Using SevenNet-0 in SevenNet, I calculated the shear modulus for one candidate at a time, to find which of 9 crystals of space group P4/mmm reaches 56.6 GPa within 2.0 GPa. Earlier calculations provide the formation energy for all of the candidates, which I list here.

```
candidate  formation energy (eV/atom)
BaNaTi2O6                     -2.6927
TiTaCo6                       -0.2684
AlFeNi6                       -0.2307
Ni2Ru3                         0.1313
Ba2ZrHfO6                     -3.3451
SrCaHf2O6                     -3.3413
HfTaO4                        -2.9274
CoCu6Ag                        0.1188
YHF2                          -2.7914
```

Earlier results for crystals of space group P4/mmm show that those with a higher formation energy mostly have a lower shear modulus. I used this to guide the choice of candidates. The first candidate was BaNaTi2O6, for which the shear modulus came out as 73.8 GPa. As the value was too high, I moved to TiTaCo6, whose formation energy of -0.2684 eV/atom is higher. It gave 59.6 GPa. That is too high, so I took a crystal with a higher formation energy next: AlFeNi6, with a formation energy of -0.2307 eV/atom. It gave 57.6 GPa. The target is met by AlFeNi6, at 57.6 GPa, after three runs in all.